Screening crystals of space group P2_1/m for a chosen band gap

Which of 10 crystals of space group P2_1/m has a band gap of 4.15 eV, within 0.10 eV? To answer this, the band gap was calculated one candidate at a time using HSE06@PBE in GPAW. These calculations start from crystal structures which had been relaxed with rev-vdW-DF2 beforehand. For each candidate, the mean atomic mass is already known, as shown in the table below.

```
candidate	mean atomic mass (u)
GeSnTe2	111.63
GeBiSbTe4	130.54
SnPb2O3	96.85
MgSnO2	43.75
TlGeF3	66.80
Ge3SO6	34.59
Pb3SO6	74.97
Sn3SO6	48.42
PbSeO3	66.83
SrSnO2	59.58
```

Among crystals of space group P2_1/m, previous results suggest that when the mean atomic mass is higher, the band gap is mostly smaller, so this relation was used to select candidates. Starting with Pb3SO6, the band gap comes out as 3.79 eV. Since the result is too low, I chose a crystal with a lower mean atomic mass next, namely PbSeO3 (66.83 u), and it gives 3.93 eV. From a linear estimate based on the last two results, the target lies at a mean atomic mass of about 54.04 u. I therefore chose SrSnO2, the nearest remaining candidate with 59.58 u, which gives 2.60 eV. Contrary to the rule of thumb, the result for SrSnO2 went away from the target, showing that the mean atomic mass is not all that counts, and so the search carries on. Because the last result is too low, MgSnO2 was taken next, as its mean atomic mass of 43.75 u is lower, and the calculation gives 2.67 eV. This is too low, so the next candidate should have a lower mean atomic mass: Ge3SO6, with a mean atomic mass of 34.59 u, which gives 4.22 eV. This value is sufficiently close to the target, so this crystal is the one the search was aiming for.